The aim is to find the biaxial strain in the (0001) plane that gives B6O (R-3m) a c-axis lattice thermal conductivity at 300 K of 216.7 W/(m K), to within 1.0 W/(m K). We run calculations with PBEsol in VASP 6.6.1 to find it. The runs are limited to -3, -2, -1 and 0 %.

We begin with a run at 0 %. It gives 191.0 W/(m K). The search started at one end of the range, and the result was too low. That leaves only the settings on one side. I chose −1 % for the next run. The result was 202.2 W/(m K).

Fitting a straight line to the last two runs, we expect the target at about −2.3 %. We run at −2 %, as close as we can get. The result is 211.2 W/(m K). A straight line through the last two runs reaches the target at about −2.6 %. The nearest setting we can use is −3 %. It gives 216.7 W/(m K). So the target of 216.7 W/(m K) is met within the tolerance. It took four runs.

Here are all the runs, from first to last.

| strain (%) | c-axis lattice thermal conductivity at 300 K (W/(m K)) |
|---|---|
| 0 | 191.0 |
| −1 | 202.2 |
| −2 | 211.2 |
| −3 | 216.7 |